Selection by degree of spin polarisation near the Fermi level within a set of crystals that contain ruthenium

Among 10 crystals that contain ruthenium, which one has a degree of spin polarisation near the Fermi level of 32 %? The tolerance is 3 %. Candidates are calculated one after another with LAK in VASP. Structural relaxation was done separately, using PBE. The following table gives the mean atomic mass of all candidates. These values were available before the search.

```
candidate,structure,mean atomic mass (u)
FeRu,Cmmm,78
CoRu2,CdI2 type,87
Sc2RuBiO6,R3,50
GaNi2Ru,Heusler,72
CoRu,Cmme,80
NiRu,P3m1,80
Sr2TiRuO6,I4/m,42
TaRuGePbO6,F-43m,66
RuRe,CsCl type,144
PrRu3C2,P6/mmm,78
```

For crystals that contain ruthenium, earlier results link the mean atomic mass and the degree of spin polarisation near the Fermi level. Where the mean atomic mass is higher, the degree of spin polarisation near the Fermi level is mostly lower. This guides the selection. Candidate one is TaRuGePbO6. Its calculated degree of spin polarisation near the Fermi level is 98 %. The result exceeds the target. So we choose RuRe, whose mean atomic mass is higher at 144 u. Its result is 32 %. This is the crystal that was looked for. No further candidates need to be checked.